### Picking one of the crystals that contain carbon by its transverse speed of sound

The question here is which of 9 crystals that contain carbon has a transverse speed of sound of 5.44 km/s, within 0.08 km/s, where the transverse speed of sound is calculated with SevenNet-0 in SevenNet 0.13.0 one candidate at a time. Earlier calculations already give the volume per atom of each candidate, as listed in the table below.

| candidate | structure | volume per atom (Å³) |
|---|---|---|
| TaSiC2 | P6_3mc | 12.2 |
| Hf4WC5 | R-3m | 12.1 |
| HfTi2CN2 | Imm2 | 10.6 |
| Zr2TeC | P6_3/mmc | 18.5 |
| HfTiC2 | R3m | 14.6 |
| Ta2WCN2 | P3m1 | 11.0 |
| Li2SeC2SN2 | P1 | 22.8 |
| Ti3CN2 | P-3m1 | 9.8 |
| Ta6CN2 | P312 | 13.7 |

The choice is guided by a pattern seen in earlier results for crystals that contain carbon: a larger volume per atom mostly comes with a lower transverse speed of sound. For Li2SeC2SN2, the first candidate, the calculation yields 1.48 km/s. Because the result is too low, we choose Ti3CN2 next, whose volume per atom of 9.8 Å³ is smaller. Its value is 5.46 km/s. With this result the search is complete, as this crystal is the one we set out to find.